Calculations with PBEsol in VASP are used to find the biaxial strain in the (0001) plane at which Ga4InSb3P2 (R3m) has a density of 5.123 g/cm³, within 0.010 g/cm³. The workflow accepts -1.5, -0.75, 0, +0.75 and +1.5 % as settings and no others.

The search starts at −1.5 %, where the result is 5.333 g/cm³.

The result is too high, and because stretching a crystal usually lowers its density, the search moves to −0.75 %. This run gives 5.272 g/cm³.

A straight line through the last two runs reaches the target at about +1.08 %. The nearest available setting is +0.75 %, which gives 5.154 g/cm³.

The last step went the right way but not far enough. The next run goes further, to +1.5 %, and gives 5.096 g/cm³.

Between +0.75 % and +1.5 % the result passes the target of 5.123 g/cm³, but both values stay outside the tolerance and no further setting is available. The best result is 5.096 g/cm³, at +1.5 %. A straight line through the two results reaches the target at about +1.15 %.

The complete sequence of runs, as performed, is given in the table that follows.

| strain (%) | density (g/cm³) |
|---|---|
| −1.5 | 5.333 |
| −0.75 | 5.272 |
| 0.75 | 5.154 |
| 1.5 | 5.096 |